## Screening crystals that contain sulfur for a target minimum direct gap

In this section, 11 crystals that contain sulfur were searched for one with a minimum direct gap of 6.0 eV to within 0.1 eV. The runs were made one after another with PBE0 in PySCF. The crystal structures had been relaxed beforehand with PBE.

The values of the mean atomic mass, known in advance for each candidate, are collected below.

| candidate | mean atomic mass (u) |
|---|---|
| NbInS4 (Cmmm) | 55.99 |
| CdPbS2 (P3m1) | 95.93 |
| CuAu2TeS3I (Cm) | 101.02 |
| ZnCd2SeS2 (P3m1) | 72.22 |
| Cd2HgSeS2 (P3m1) | 94.75 |
| KAg2SbS4 (I-42m) | 63.10 |
| Si2TeS3 (C2) | 46.66 |
| Li2S (antifluorite) | 15.31 |
| FeS2 (Pnnm) | 39.99 |
| CuAg2TeS3I (Cm) | 78.75 |
| Cd2Hg2SeS3 (P3m1) | 100.14 |

For crystals that contain sulfur, earlier work had found that the minimum direct gap tended to be smaller when the mean atomic mass was higher. This served as a guide in choosing candidates.

Starting with KAg2SbS4, the calculation gave 2.6 eV. Since the result was too low, the search moved to Li2S, a crystal with a lower mean atomic mass of 15.31 u. Its value was 6.0 eV. This crystal was therefore the one sought, and the search ended after two runs.